The question is which biaxial strain in the (0001) plane brings the mean nearest-neighbour distance of GaN (wurtzite) to 1.9256 Å within 0.0010 Å. It is answered by runs with LDA in SIESTA 5.4.2. The available settings are limited to -2.25, -1.5, -0.75 and 0 %.

The search begins at 0 %, which gives 1.9339 Å. So far the value is too high. It is known that stretching a crystal usually moves its atoms apart. This points to -0.75 % as the next setting. The result is 1.9252 Å. This is within the tolerance. The search ends. Interpolated between the runs, the setting for exactly 1.9256 Å is about -0.716 %.